A crystal with a set density among crystals of three elements

Among 11 crystals of three elements, one with a density of 4.396 g/cm³, within 0.200 g/cm³, is sought. Each candidate gets a separate MACE-MPA-0 calculation in MACE.

The candidates and their known mean atomic masses:

```
candidate	mean atomic mass (u)
TaSiSb (P4/nmm)	110.3
ReMoO6 (P4/mmm)	47.3
CrMo2N3 (R-3)	47.7
TiNiCu (I4mm)	56.7
Sc5InN6 (P-3m1)	35.3
Li2LaAl3 (P6/mmm)	39.0
Ti2CrSi6 (C222)	35.1
Y2Si3O9 (P6_3/mcm)	29.0
MgZn5S6 (Cm)	45.3
Mg3SnO4 (Cm)	32.0
MgHg3O4 (Amm2)	86.3
```

Among crystals of three elements, earlier results link a higher mean atomic mass to a higher density in most cases. The search uses this. Candidate one is ReMoO6, at 5.626 g/cm³. This is too high, so the next candidate has a lower mean atomic mass: Ti2CrSi6, at 35.1 u. It gives 4.404 g/cm³. This crystal fits the target, and no further candidates are needed.